# Tuning the lattice parameter b of TiSnS4 (Imma) by pressure

Target: a lattice parameter b of 7.303 Å for TiSnS4 (Imma), within 0.010 Å. Setting varied: pressure. Method: PBEsol in VASP. Values are available at 0, 1, 2, 3 and 4 GPa. Other settings have no entries.

At 3 GPa, the first run gives 7.153 Å. Because pressure usually shortens the lattice parameters, a value that is too low calls for a move to 2 GPa. The run with 2 GPa gives 7.199 Å. A straight line through the last two runs reaches the target at about −0.3 GPa. The nearest available setting is 0 GPa. It gives 7.304 Å. The target is met within the tolerance. The search ends after three runs.

The runs are listed here in the order they were made.

| pressure (GPa) | b (Å) |
|---|---|
| 3 | 7.153 |
| 2 | 7.199 |
| 0 | 7.304 |